For Ba2TiSnO6 (Amm2), at which biaxial strain in the (001) plane does the band gap come to 2.05 eV within 0.02 eV? This is settled by PBEsol calculations in VASP 6.6.1. We can run at -1, -0.5, 0, +0.5 and +1 % and at no other settings.

Starting at 0 %, the result is 2.12 eV. The value is above the target. With only one point the direction is unknown, so we try +0.5 %, which gives 2.04 eV. This meets the target of 2.05 eV to within the tolerance, and the search ends.